The longitudinal speed of sound of Ge (diamond) as a function of share of Ge replaced by Si

We want to find the share of Ge replaced by Si at which the longitudinal speed of sound of Ge (diamond) comes to 8.596 km/s, to within 0.200 km/s, and use Tersoff calculations in LAMMPS for this purpose. The calculations can only be run at the following settings: 0, 25, 62.5, 87.5 and 100 %.

A first calculation at 87.5 % yields 7.759 km/s. Too low, then. To learn which way to go, a second run is made at 62.5 %, and it gives 6.778 km/s. We moved away from the target, so we turn round and try 100 %, on the other side, which gives 8.462 km/s. This is within the tolerance of the target, so the search ends here.